### Share of O replaced by S needed to reach a target refractive index at 589 nm for BeO (P4_2/mnm)

For BeO (P4_2/mnm), runs with HSE06 in VASP search for the share of O replaced by S that brings the refractive index at 589 nm to 1.62, within 0.03. Runs are possible only at 0, 25, 87.5 and 100 %.

A first calculation at 25 % returns 1.86.

That is too high, and one run does not show which way to go, so a second run follows at 87.5 %. It gives 2.21.

The last step led away from the target. Reversing to 0 % gives 1.62.

The target of 1.62 is met within the tolerance, and the search is complete after three runs.